The aim was to find the share of As replaced by Sb at which the mean nearest-neighbour distance of BAs (zinc blende) reached 2.14 Å within 0.01 Å. This was determined from PBEsol calculations in VASP. The grid of settings comprised 0, 33.3, 66.7, 83.3 and 100 % only.

A first calculation was made at 100 % and gave 2.27 Å.
Since the result from the extreme setting used first was too high, all remaining candidates lay on one side of it. The run with 66.7 % followed and yielded 2.14 Å.
The value was within the tolerance, and the search was complete after two runs.